At what strain along [110] under uniaxial stress does B2TeS2 (I4_1md) reach a volume per atom of 17.10 Å³, within 0.02 Å³? I worked it out with PBE calculations in Quantum ESPRESSO. My runs are limited to -3.6, -2.4, -1.2 and 0 %, with nothing in between.

I started at -3.6 % and got 16.74 Å³.

At this point the value is too low. Since stretching a crystal usually gives it more volume, I moved to -2.4 %, which gave 16.86 Å³.

A linear estimate from the last two runs gives roughly 0.0 %, so the next run was at 0 %, the closest I can do, with 17.10 Å³.

This is close enough to 17.10 Å³, so no further runs were needed.